Which of 11 crystals of space group Cm has an effective electron mass of 0.34 mₑ, to within 0.01 mₑ? To answer this, the effective electron mass is calculated for one candidate at a time, with PBE in ABINIT. For each candidate, the band gap is already known from previous calculations. These values are collected below.

```
candidate	band gap (eV)
AlGa6As5P2	0.7
MgZnCd6Se5S3	0.8
ScAlGa2O6	2.7
Sc2AlInN4	1.3
Ga8As7P	0.3
ZnCd3Se4	0.6
Ga4B3P7	0.7
AlGaInN3	1.3
Al3Ga2SbAs2P2	0.8
AlGa2InSe6	0.5
AlGa5N6	2.1
```

Earlier results for crystals of space group Cm show that those with a larger band gap mostly have a larger effective electron mass. This guides the choice of the next candidate.

First, Ga8As7P is calculated, giving 0.02 mₑ. As the result lies below the target, the next choice is AlGa5N6, with a larger band gap of 2.1 eV. It gives 0.19 mₑ. That is too low, so the next candidate is a crystal with a larger band gap: ScAlGa2O6, whose band gap is 2.7 eV. It gives 0.34 mₑ. Since this agrees with 0.34 mₑ, the crystal sought has been found, after three runs.